At what pressure does the minimum direct gap of YTaO4 (P-4m2) reach 4.100 eV, to within 0.004 eV? We answer this with G0W0@PBE calculations in VASP. Before these calculations, the structures were relaxed using PBE, which is not the method used for the values here. Since calculations could be done at 0, 3, 6 and 9 GPa only, the question must be answered among these values.

The search opens with a run at 6 GPa, which gives 4.082 eV. The value is below the target. With only one point we cannot tell the direction, so we try 0 GPa as well, which gives 4.020 eV. Drawing a straight line through the last two results, we expect the target near 7.7 GPa. We therefore run at 9 GPa, the closest available setting, and obtain 4.102 eV. This is within the tolerance, so the search ends here.